## Finding the strain along [001] under uniaxial stress that gives MgPbP2 (I-42d) a target median optical transition energy

We search for the strain along [001] under uniaxial stress that brings the median optical transition energy of MgPbP2 (I-42d) to 2.541 eV within 0.007 eV, using PBEsol in VASP. Runs are available at 0, +0.8, +1.6 and +2.4 % and at no other setting.

At 0 %, the first calculation yields 2.623 eV. With the first run at an end setting already too high, the search continues in the one direction left open. It tries +0.8 % and obtains 2.587 eV.

Drawing a straight line through the last two results places the target near +1.82 %. We take +1.6 %, the nearest setting we can use, and obtain 2.544 eV. The result lies within the tolerance, which ends the search after three runs.